## A wanted minimum direct gap for LiZrCuS3 (Cmcm) by adjusting the biaxial strain in the (001) plane

Calculations with PBE in VASP are used to find the biaxial strain in the (001) plane at which the minimum direct gap of LiZrCuS3 (Cmcm) equals 0.563 eV within 0.006 eV. The available settings are 0, +0.75, +1.5 and +2.25 %. No other setting can be run.

Starting at 0 %, the result is 0.514 eV.
The opening run, at the extreme setting, gave a value below the target. That leaves settings on a single side, and +1.5 % came next, with a result of 0.605 eV.
A straight line through the last two runs reaches the target at about +0.81 %. The nearest available setting, +0.75 %, gives 0.562 eV.
This is within the tolerance. The search is complete after three runs.